Which of 9 crystals of space group Pmmm that contain silicon has a density of states near the Fermi level of 0.69 states/eV per atom, within 0.01 states/eV per atom? To find out, the density of states near the Fermi level was calculated for one candidate after another with PBE in Quantum ESPRESSO.

The table below lists the mean nearest-neighbour distance of each candidate, taken from earlier calculations.

```
candidate	mean nearest-neighbour distance (Å)
Hf2NbMoSi4	2.609
ZrWSi2	2.641
TiNbSi2	2.603
CoRuMo2Si2	2.427
TiTaSi2	2.599
Ti2SiGe	2.633
TiVSi2	2.551
Hf2SiGe	2.730
ZrTiSi2	2.713
```

Among crystals of space group Pmmm that contain silicon, previous results show that the density of states near the Fermi level is mostly lower where the mean nearest-neighbour distance is larger, so the choice was guided by the mean nearest-neighbour distance.

I began with TiNbSi2, which gives 0.60 states/eV per atom.

The result falls short of the target, so TiVSi2 was chosen for its smaller mean nearest-neighbour distance (2.551 Å). It gives 0.70 states/eV per atom.

With 0.70 states/eV per atom, TiVSi2 is close enough to 0.69 states/eV per atom, and the search finished after two runs.